**Searching crystals of four elements for a target effective electron mass**

Question: which of 13 crystals of four elements has an effective electron mass of 3.762 mₑ, within 0.020 mₑ? The effective electron mass is calculated one candidate at a time with LAK in VASP 6.6.1. The calculations used structures previously relaxed with r2SCAN. Known band gaps of the candidates, from earlier calculations:

| candidate | band gap (eV) |
|---|---|
| K4AgAuBi2 (C2/m) | 1.129 |
| AlInSbP (P3m1) | 0.772 |
| KLaZr2O6 (I-42m) | 4.355 |
| Ba3Zr2HfO9 (Cmmm) | 3.999 |
| AlGaIn4N6 (Cm) | 1.144 |
| Na2ZnSiO4 (C222_1) | 3.837 |
| Cd4Si3GeN8 (P1) | 2.122 |
| MgCd4HgSe6 (Cm) | 1.286 |
| BaCaSn2O6 (P4/mmm) | 2.424 |
| Ba3In2S3O3 (Imm2) | 1.214 |
| HfCd2SnO6 (C2/m) | 2.659 |
| SnSbPS6 (R3) | 0.718 |
| SiGeP2O (P2_1) | 1.773 |

In earlier results for crystals of four elements, band gap and effective electron mass mostly rise together: a larger band gap goes with a larger effective electron mass. The next candidate is chosen on that basis.

The first candidate is MgCd4HgSe6. Its effective electron mass comes out as 0.125 mₑ. To bring the value up, KLaZr2O6 is chosen for its larger band gap (4.355 eV). Result: 3.764 mₑ. This crystal meets the target within the tolerance. The search stops here.